## Crystals that contain arsenic: search by band gap

Among 14 crystals that contain arsenic, a crystal is sought whose band gap is 0.23 eV ± 0.05 eV. Candidates are calculated one by one with PBEsol in GPAW with local orbitals. Known mean atomic mass of the candidates:

```
candidate	structure	mean atomic mass (u)
Sn4AsP3	Pm-3m	80
Al2Ga3InAs6	C222	69
AlGaIn2As4	Pmm2	78
In2B2As3P	Pmm2	63
K3Li3AsP	R3m	31
Al4Sb3As	P-43m	69
Al3Ga2InAs6	Cm	65
NaZnAs	P4/nmm	54
Ga6Sb5As	Cm	92
Al4B4Sb2As5P	P1	50
Al5As3P2	Cm	42
Al3AsP2	C222	36
Sn4As3P	Pm-3m	91
AlGa2InSbAs3	Pmm2	78
```

The choice is guided by earlier results for crystals that contain arsenic, in which a higher mean atomic mass was mostly accompanied by a smaller band gap.

Al4Sb3As is calculated first. Its band gap is 0.77 eV.

The value is above the target, which calls for a higher mean atomic mass. Sn4As3P, at 91 u, gives 0.00 eV.

A straight line through the last two results puts the target at a mean atomic mass of about 84 u. Of the crystals left, Sn4AsP3 comes nearest, with 80 u, and gives 0.00 eV.

Too low. Next: AlGaIn2As4, with a lower mean atomic mass (78 u). Result: 0.23 eV.

With this result the crystal matches the target of 0.23 eV within the tolerance, and the search stops.